# Selection of a crystal with a given shear modulus from a set of crystals of space group P-3m1 that contain tungsten

Among 13 crystals of space group P-3m1 that contain tungsten, the one with a shear modulus of 77 GPa, within 5 GPa, is sought. The shear modulus is calculated for one candidate at a time with PET-OMAD-S in UPET 0.3.1. The candidates are listed below together with their formation energy, taken from earlier calculations.

```
candidate  formation energy (eV/atom)
Nb4W5                           -0.04
HfW2Mo3N6                       -0.67
Ta4W5                           -0.09
Ta3WN4                          -1.05
HfW2N3                          -0.60
WMo2N3                          -0.55
WMo5N6                          -0.59
WMo3N4                          -0.54
Ti4W5                            0.01
Ti3WN4                          -1.38
W5Mo4                            0.00
WMoN2                           -0.51
ZrW2N3                          -0.62
```

Earlier results for crystals of space group P-3m1 that contain tungsten show that those with a higher formation energy mostly have a lower shear modulus. This was used to guide the choice of candidates. The search is started with Ti4W5, which gives 35 GPa. With the result below the target, Ta4W5 is selected next for its lower formation energy of -0.09 eV/atom. This yields 77 GPa. This crystal is thus the one sought, and no further candidates were calculated. In total, two runs were made.